Among 9 crystals that contain gallium, the one with a band gap of 2.2 eV, within 0.1 eV, is sought. The band gap is calculated for one candidate at a time, with PBEsol+D3 in SIESTA 5.4.2. Before these calculations, the structures had been relaxed with PBE+D3(BJ).

The mean atomic mass is already known for each candidate. It is listed below.

| candidate | mean atomic mass (u) |
|---|---|
| ZnGa2S4 (P-42m) | 48 |
| GaIn3Se4 (P3m1) | 91 |
| Ga2TeSe (P-6m2) | 87 |
| Ga4Se3S (P-6m2) | 68 |
| GaIn2Se2S (Cm) | 82 |
| ZnGa2S4 (I-4) | 48 |
| GaTe (P-6m2) | 99 |
| GaIn3S4 (P3m1) | 68 |
| ZnGa2S4 (spinel) | 48 |

For crystals that contain gallium, earlier results indicate that a higher mean atomic mass mostly goes with a smaller band gap. The candidates are chosen with this in mind.

1. The first choice is Ga2TeSe, with a result of 0.0 eV.
2. The value is too low. The next candidate, ZnGa2S4 (P-42m), has a lower mean atomic mass (48 u). For it, 2.1 eV is obtained.

This is the crystal that was looked for, and the search ends.